The task is to find, among 11 crystals of space group Im-3m that contain oxygen, one with a lattice parameter a of 7.6419 Å within 0.0300 Å. Each candidate is calculated in turn with PBE in VASP.

The table gives the known mean atomic mass of the candidates:

```
candidate	mean atomic mass (u)
La4Al3FeO12	44.2
BaSr3Hf4O12	65.3
LaY3Al4O12	35.3
Ba4Sn3PbO12	65.2
Ba4ZrSn3O12	59.4
K3W4O12	55.0
Sr4Zr3TiO12	43.2
ReW3O12	58.1
La4AlFe3O12	47.1
La3YAl4O12	40.3
Re3MoO12	52.9
```

Since earlier results for crystals of space group Im-3m that contain oxygen mostly pair a higher mean atomic mass with a larger lattice parameter a, this trend directs the search.

First comes La3YAl4O12. Its lattice parameter a is 7.5735 Å. Too low. Next is La4Al3FeO12, chosen for its higher mean atomic mass of 44.2 u, and it gives 7.6281 Å. Here the crystal meets the target of 7.6419 Å, and no further candidates need checking.